Question: at which biaxial strain in the (010) plane does the in-plane stress of H4C9N2O (C2/m) reach 0.57 GPa, within 0.06 GPa? Answered by calculations with r2SCAN+rVV10 in the unnamed code. Only the following settings are open for runs: -2, -1, +1 and +2 %.

First run at +2 %: 0.70 GPa. Value too high at this point. Because more stretching needs more tensile stress, the correction points toward +1 %. Run at +1 %: 0.39 GPa. +1 % and +2 % are adjacent settings. The target 0.57 GPa lies between their results, but neither is within tolerance. Closest: +2 %, with 0.70 GPa. Linear interpolation between the two reaches the target at about +1.6 %.